This section describes a search for the pressure at which the calculated mean nearest-neighbour distance of Al2Ru (Fddd) equals 2.5692 Å within 0.0020 Å. All runs used revTPSS as implemented in VASP. Runs are available at 0, 2, 4 and 8 GPa and at no other settings.

We began at 4 GPa, which yields 2.5542 Å. Given that pressure usually brings the atoms closer together, and that the value found so far is too low, the search continues at 2 GPa. The result there is 2.5619 Å. A straight line through the last two runs reaches the target at about 0.1 GPa. The nearest available setting is 0 GPa, which gives 2.5699 Å. This meets the target within the tolerance, and the search is therefore complete.